The task: find one of 15 crystals of space group F-43m whose maximum atomic spin moment is 2.512 μB, within 0.100 μB. We calculate candidates one by one with PBE in GPAW. Earlier calculations give the density of states near the Fermi level of each candidate. The table lists them.

\begin{tabular}{lr}
\hline
candidate & DOS within 0.2 eV of the Fermi level (states/eV per atom) \\
\hline
MnCoNi2 & 1.46 \\
MnInNiSn & 0.47 \\
CoAuPtSn & 0.97 \\
CoNi2Sn & 1.45 \\
LuYCo4 & 1.12 \\
ScNbFe4 & 0.84 \\
MnAlNiSn & 0.68 \\
BaSrHfRuO6 & 0.27 \\
SrZrTiFeO6 & 0.41 \\
ZrNi5 & 1.16 \\
CoNi2Pd & 1.25 \\
MnGaNiPt & 0.62 \\
GaFeNiPt & 0.93 \\
Mn2CoSi & 0.75 \\
TiNi4W & 1.29 \\
\hline
\end{tabular}

The choice follows a trend from earlier results for crystals of space group F-43m: a higher density of states near the Fermi level mostly comes with a smaller maximum atomic spin moment.

Candidate one is TiNi4W. The calculation gives 0.440 μB.

The value falls short. We choose MnAlNiSn, whose density of states near the Fermi level of 0.68 states/eV per atom is lower. The calculation yields 3.245 μB.

We draw a straight line through the last two points. It predicts the target near a density of states near the Fermi level of 0.84 states/eV per atom. The closest remaining candidate is ScNbFe4 (0.84 states/eV per atom). Its result is 1.775 μB.

A straight line through the two latest results points to a density of states near the Fermi level near 0.76 states/eV per atom. The remaining candidate closest to this is Mn2CoSi (0.75 states/eV per atom). The calculation yields 2.532 μB.

This crystal fits the target of 2.512 μB. We end the search here.